Identifying a crystal with a required density among crystals of two elements

Which of 9 crystals of two elements has a density of 4.8 g/cm³ within 0.1 g/cm³? To answer this, candidates were calculated one after another using PBE as implemented in the unnamed code. The table below lists the candidates together with their mean atomic mass, which is known in advance.

```
candidate,structure,mean atomic mass (u)
Rb2Hg,P4/mmm,123.84
CdSe,Pmmm,95.69
V2O3,R-3c,29.98
Ta2S,P4/mmm,131.32
Na2Hg,P6/mmm,82.19
KNa,Pmma,31.04
NaAg,WC type,65.43
Ga4P,Im-3m,61.97
Be2S3,R-3c,22.84
```

Among crystals of two elements, a higher mean atomic mass has in earlier results mostly gone with a higher density. The selection of candidates was guided accordingly.

1. We began with Be2S3, obtaining a density of 2.7 g/cm³.
2. The value lies below the target. The next candidate, Ga4P, has a higher mean atomic mass of 61.97 u and yields 4.9 g/cm³.

The search thus ends with this crystal, whose value agrees with the target of 4.8 g/cm³ within the tolerance.